We look for the biaxial strain in the (001) plane that brings the density of CoSi (P2_13) to 6.638 g/cm³, with a tolerance of 0.008 g/cm³. The calculations use PET-OMat-S as implemented in UPET 0.3.1. Runs can be carried out at -1, -0.5, 0, +0.5 and +1 % but not in between or beyond these settings.

The first run, at −0.5 %, gives 6.693 g/cm³. So far the value is too high. Since stretching a crystal usually lowers its density, the next run moves to the side that this points to, with +0.5 %, and gives 6.613 g/cm³.

A straight line through the last two runs reaches the target at about +0.19 %. The nearest available setting is 0 %, which gives 6.653 g/cm³. Between 0 % and +0.5 %, which sit next to each other among the available settings, the result crosses the target of 6.638 g/cm³. Neither one falls within the tolerance, though, so the search stops without a match. 0 % comes closest with 6.653 g/cm³, and a straight line between the two would hit the target near +0.19 %.